Finding a desired Young's modulus among crystals that contain hafnium

The goal is a Young's modulus of 47 GPa, within 9 GPa. We test 13 crystals that contain hafnium one by one, using SevenNet-0+D3(BJ) in SevenNet. For each candidate, the mean nearest-neighbour distance is known from earlier calculations. The values are as follows.

| candidate | structure | mean nearest-neighbour distance (Å) |
|---|---|---|
| SrCaHf2O6 | P4/mmm | 2.21 |
| Y4HfSi3O14 | R-3m | 1.92 |
| HfSi2SnO8 | I-4m2 | 1.72 |
| CaHfBr6 | Pmma | 2.80 |
| CaHfTiPbO6 | Pm | 2.03 |
| Hf2TiSnO8 | Immm | 2.02 |
| Y4HfGe3O14 | R-3m | 2.00 |
| Hf3TiSe8 | P1 | 2.62 |
| Zr3Hf2O10 | R-3m | 2.19 |
| Zr2HfSiO8 | C2/m | 1.92 |
| HfSn3SeS7 | Pm | 2.57 |
| Hf3Se2S4 | Cm | 2.56 |
| HfSe2 | CdI2 type | 2.67 |

This trend holds for crystals that contain hafnium in earlier results: a larger mean nearest-neighbour distance mostly means a lower Young's modulus. It guides the next choice.

For Y4HfGe3O14, the first candidate, the Young's modulus is 237 GPa. Since the value is too high, we try HfSe2. Its mean nearest-neighbour distance of 2.67 Å is larger. The result is 52 GPa. It meets the target within the tolerance. The search ends after two runs.